Identifying, among crystals of space group Pm, a crystal with a specified bulk modulus

The search covers 10 crystals of space group Pm, of which one with a bulk modulus of 135 GPa, to within 5 GPa, is required. Each candidate is calculated individually with MACE-MPA-0 in MACE. The table below lists the mean nearest-neighbour distance of each candidate, taken from earlier calculations.

```
candidate    mean nearest-neighbour distance (Å)
Bi2SbAs5Te6                                 2.84
Si2SnPbO8                                   1.89
ZrPt7Si8                                    2.45
ScAl2GaN4                                   1.93
Ni3MoSi2Ge2                                 2.37
CoPt3Ge4                                    2.46
Pd5Pt3Ge8                                   2.52
Mg3Zn5Te8                                   2.71
Ce2LuYO6                                    2.29
Fe6Ni2As3P                                  2.30
```

For crystals of space group Pm, earlier results suggest that a larger mean nearest-neighbour distance usually accompanies a lower bulk modulus, and the candidates are chosen with this in mind.

Bi2SbAs5Te6 is calculated first and gives 30 GPa. This result is too low, so a crystal with a smaller mean nearest-neighbour distance is taken next: Fe6Ni2As3P, with a mean nearest-neighbour distance of 2.30 Å. It gives 134 GPa. The result matches the target of 135 GPa, so this crystal is the one sought.